Searching crystals that contain bismuth for a given effective hole mass

Among 11 crystals that contain bismuth, the search looks for one with an effective hole mass of 0.696 mₑ (within 0.020 mₑ). Each candidate is calculated separately with r2SCAN+rVV10 in VASP 6.6.1. The calculations use structures that had first been relaxed with PBE+D3(BJ). Listed below is the band gap for each candidate, known from calculations carried out earlier.

```
candidate,structure,band gap (eV)
Bi3Sb4AsTe6Se6,Pm,0.3
ScBi2SbTe3S3,Cm,0.7
BiSbS2I2,Pmn2_1,1.8
Bi2TeSe2,R-3m,0.8
BiSCl,Pnma,2.1
BiSb2AsTe3Se3,Pm,0.4
Bi2Sb2Te2Se3S,R3m,0.7
Bi2Sb2Te2Se3S,Cm,0.7
BiSb3Te2Se4,Pm,0.4
Y2Bi2Te3Se3,Cm,1.1
ScBiTeSe2,R3m,0.9
```

Among crystals that contain bismuth, earlier results suggest that a larger band gap mostly goes with a larger effective hole mass. The search uses this to choose the next candidate.

The search starts with Bi2Sb2Te2Se3S (R3m), whose effective hole mass turns out to be 0.149 mₑ.

The last result is too low, so a crystal with a larger band gap is next: BiSCl, whose band gap is 2.1 eV. It gives 0.693 mₑ.

It matches the target of 0.696 mₑ, so the search ends here.